At which biaxial strain in the (0001) plane does the mean nearest-neighbour distance of LiInTe2 (R3m) reach 2.7207 Å, within 0.0020 Å? PET-OMat-S+D3(BJ) calculations in UPET 0.3.1 are used to find out. The accessible settings are limited to -1, 0, +1 and +2 %.

The search begins at 0 %, with a result of 2.6979 Å.

The value so far is too low. Since stretching a crystal usually moves its atoms apart, the next run uses +2 %, which gives 2.7215 Å.

The tolerance is met, and the search concludes.

Between the runs, interpolation gives about +1.93 % for exactly 2.7207 Å.